### Locating the pressure at which TeI2 (rutile) attains a given volume per atom

The aim of this series is to determine at which pressure the volume per atom of TeI2 (rutile) reaches 44.56 Å³, within 0.30 Å³. Calculations with PBE+D3(BJ) in ABINIT are used to answer this. Calculations can be carried out only at the following settings: 0, 0.5, 1 and 2 GPa.

The initial run was made at 0 GPa and produced 46.51 Å³. Because pressure lowers the volume per atom, a value that is too high indicates which side of the range to pursue. The run at 0.5 GPa was chosen on that basis and yields 44.52 Å³. This value agrees with the target of 44.56 Å³ within the tolerance, and the search ends here. Between the runs, an interpolation places the exact value of 44.56 Å³ at about 0.490 GPa.